## Screening crystals that contain titanium by mean nearest-neighbour distance

The aim is to find, among 11 crystals that contain titanium, one with a mean nearest-neighbour distance of 2.39 Å ± 0.03 Å. Candidates are calculated one by one with PET-MAD-S 1.6+D3(BJ) in UPET 0.3.1.

For each candidate, the mean atomic mass is known in advance. The values are:

```
candidate             mean atomic mass (u)
NaLiTiMoO6 (R3)                         27
TiBr2Cl2 (Cmmm)                         56
ZrHf2TiO8 (C222)                        52
Ti3Pt3SiGe2 (C222_1)                   100
SrTi2PbO6 (Fm-3m)                       49
TiO2 (rutile)                           27
TiCdCl6 (C2)                            47
Zr3TiSe4S4 (P3m1)                       64
La2Ti2O7 (Fd-3m)                        44
TiSnO4 (Cmmm)                           38
Li2TiMoO6 (R3)                          25
```

In earlier results for crystals that contain titanium, mean atomic mass and mean nearest-neighbour distance mostly rise together. We pick candidates with this in mind.

We start with ZrHf2TiO8, which gives 2.01 Å. The value is below the target, so we pick a higher mean atomic mass. Ti3Pt3SiGe2 has 100 u and gives 2.53 Å. To bring the value down, a crystal with a lower mean atomic mass is chosen. This is Zr3TiSe4S4 (64 u), which gives 2.57 Å. Contrary to the rule of thumb, the result for Zr3TiSe4S4 moved away from the target. The mean atomic mass is not the only factor here. We go on. To bring the value down, a crystal with a lower mean atomic mass is chosen. This is TiBr2Cl2 (56 u), which gives 2.39 Å. This is the crystal sought. The search ends after four runs.